### Finding a given surface energy among films that contain gallium

Among 13 films that contain gallium, the aim is one with a surface energy of 0.602 J/m², within 0.030 J/m². Candidates are calculated one after another with MACE-MPA-0+D3(BJ) in MACE 0.3.16. Below is the mean nearest-neighbour distance of each candidate, taken from earlier calculations.

| candidate | crystal structure | film | mean nearest-neighbour distance (Å) |
|---|---|---|---|
| Al2GaAs2P(010) | Imm2 | 12.0 Å | 2.38 |
| Ga2PN(100) | Pmn2_1 | 5.2 Å | 2.00 |
| LaGaO3(11-20) | R-3c | 5.5 Å | 2.01 |
| Al3GaSbAs3(010) | Cm | 6.1 Å | 2.45 |
| GaIn2P3(11-20) | P3m1 | 4.1 Å | 2.41 |
| Ga5AsP4(010) | Cm | 7.9 Å | 2.35 |
| AlGaInAs3(11-20) | P3m1 | 8.1 Å | 2.48 |
| GaAlAs2(11-20) | P3m1 | 10.1 Å | 2.44 |
| Al2Ga2GeO8(001) | C2/m | 22.9 Å | 1.84 |
| ScAl2Ga3N6(10-10) | P31m | 4.8 Å | 1.86 |
| GaBiO3(001) | C2/m | 20.7 Å | 2.04 |
| Al2GaSb3(11-20) | P3m1 | 8.7 Å | 2.64 |
| Ga4CdSb4S(11-20) | R3m | 6.4 Å | 2.55 |

For films that contain gallium, earlier results show a lower surface energy mostly in those with a larger mean nearest-neighbour distance. The search follows this. First candidate: GaAlAs2(11-20), giving 0.808 J/m². That is too high, so the next candidate has a larger mean nearest-neighbour distance: Ga4CdSb4S(11-20), at 2.55 Å. It gives 0.613 J/m². This is the crystal in question. The search is finished after two runs.